## Search over pressure for a wanted density of LiAl (Fd-3m)

The question addressed is which pressure gives LiAl (Fd-3m) a density of 2.019 g/cm³ to within 0.020 g/cm³. The answer comes from a series of r2SCAN calculations in VASP 6.6.1. Calculations are limited to a fixed set of settings, namely 0, 4, 8 and 12 GPa.

The first run, at 0 GPa, gives 1.778 g/cm³.

It is known that pressure raises the density. With the value so far too low, the workflow continues on the side this indicates and calculates 8 GPa, which yields 2.012 g/cm³.

This result lies within the tolerance around the target of 2.019 g/cm³, so the search stops here after two runs.